## Picking one of the crystals of space group C2/m that contain oxygen by its density

This page tracks a search through 11 crystals of space group C2/m that contain oxygen for a density of 5.644 g/cm³ within 0.100 g/cm³, with each candidate calculated separately in UPET at the PET-MAD-S 1.6 level. Below, each candidate is shown with its mean atomic mass, known beforehand.

| candidate | mean atomic mass (u) |
|---|---|
| Sr4TaAlO8 | 49 |
| Zn2P2O7 | 28 |
| WGe2O5 | 51 |
| MgZnO2 | 30 |
| W2S3O3 | 64 |
| NbAlO4 | 31 |
| NbInO4 | 45 |
| BaAuO2 | 92 |
| Cd2As2O7 | 44 |
| Ba2LaTaO6 | 69 |
| NbGaO4 | 38 |

The choice is guided by a pattern seen in earlier results for crystals of space group C2/m that contain oxygen: a higher mean atomic mass mostly comes with a higher density.

A first calculation for NbAlO4 gives a density of 4.327 g/cm³. Because the result is too low, we choose WGe2O5 next, whose mean atomic mass of 51 u is higher. Its value is 5.602 g/cm³. This is the crystal we were looking for, so the search ends here, after two runs.